Finding a crystal with a given ionisation energy among films with (100) faces

Suppose we want a crystal with an ionisation energy of 8.84 eV, give or take 0.10 eV, among 12 films with (100) faces. We calculate the ionisation energy of the candidates one by one with PBE, using CP2K.

Earlier calculations already give the mean nearest-neighbour distance of each candidate, as listed in the following table.

```
candidate	crystal structure	film	mean nearest-neighbour distance (Å)
TaSi2BiO8(100)	I-4m2	10.3 Å	1.737
K5Br2Cl3(100)	C2/m	6.6 Å	2.995
LaTaO4(100)	I-4m2	6.0 Å	2.000
HfO2(100)	I4_1/amd	4.0 Å	1.963
SiGeN2O(100)	–	10 Å, N at the surface	1.690
AlIn2Cu3O6(100)	–	14 Å, O at the surface	1.899
SiO2(100)	P4_12_12	5.0 Å	1.639
SnO2(100)	rutile	12.1 Å	2.081
Zr3Se2O4(100)	–	7 Å, Se at the surface	2.183
CaHfTeO2(100)	I4mm	3.8 Å	2.210
ZrO2(100)	P4_2/nmc	5.4 Å	2.063
SrBrF(100)	P4/nmm	10.4 Å	2.710
```

Earlier results for films with (100) faces show that those with a larger mean nearest-neighbour distance mostly have a lower ionisation energy. We used this to guide our choice of candidates. The first candidate is K5Br2Cl3(100), and its ionisation energy comes out as 5.19 eV. The result is below the target. Following the rule of thumb, we turn to a smaller mean nearest-neighbour distance and try AlIn2Cu3O6(100) (1.899 Å), which gives 5.88 eV. We need to bring the value up, so the next crystal should have a smaller mean nearest-neighbour distance. We pick SiGeN2O(100) (1.690 Å) and get 6.90 eV. That lies below the target, so we move to SiO2(100), which has a smaller mean nearest-neighbour distance of 1.639 Å. The calculation gives 8.82 eV. This crystal is therefore the one we set out to find, with 8.84 eV as the target, and no further candidates needed checking.